### Searching among crystals of 5 elements for a target effective electron mass

Among 10 crystals of 5 elements, one is sought with an effective electron mass of 0.38 mₑ, within 0.01 mₑ. Since each effective electron mass must be calculated with PBEsol in the unnamed code, the candidates are taken one by one.

The following table gives the band gap of the candidates, as obtained in earlier calculations.

| candidate | band gap (eV) |
|---|---|
| Al2GaInSbP3 (P1) | 0.657 |
| BaSrZrPbO6 (Pmmm) | 1.721 |
| AlInCu2SeS3 (P1) | 0.622 |
| Ba4ZrHfPb2O12 (I4/mmm) | 0.554 |
| BaSrZrTiO6 (P4/nmm) | 2.412 |
| Cs6RbKI4Br4 (C2/m) | 3.800 |
| Mg3CdSiSnO8 (R3m) | 1.862 |
| MgZnCd2Te3Se (P1) | 1.046 |
| Ca2LiMg2B3N6 (Fmmm) | 1.968 |
| Al2Ga3InAsN5 (P3) | 1.315 |

The choice is guided by earlier results for crystals of 5 elements, which show that those with a larger band gap mostly have a larger effective electron mass. The search opens with BaSrZrTiO6. Its effective electron mass is 0.58 mₑ. Since the value lies above the target, MgZnCd2Te3Se follows, with its smaller band gap of 1.046 eV. It yields 0.09 mₑ. The last two results indicate, by a linear estimate, a band gap of roughly 1.854 eV. Among those left, Mg3CdSiSnO8 with 1.862 eV is nearest, and its result is 0.29 mₑ. A straight line through the last two results puts the target at a band gap of about 2.229 eV. Of the remaining candidates, Ca2LiMg2B3N6 comes nearest (1.968 eV), and it gives 0.38 mₑ. Since this is within the tolerance, this crystal is the one that was looked for.